A maximum zone-centre phonon frequency without LO shift of 84.72 cm⁻¹, within 5.00 cm⁻¹, was sought for GeTe (R3m) by varying the pressure. All runs were performed with SevenNet-l3i5 in SevenNet. Calculations can be performed only at the following settings: 0, 1.5, 3 and 4.5 GPa.

A first run was made at 0 GPa and gave 138.01 cm⁻¹.

Since the first run, at the outermost setting, gave too high a value, only one direction was left open. Accordingly, 3 GPa was examined next, and 87.12 cm⁻¹ was obtained.

This lies within the tolerance, and the search was ended after two runs.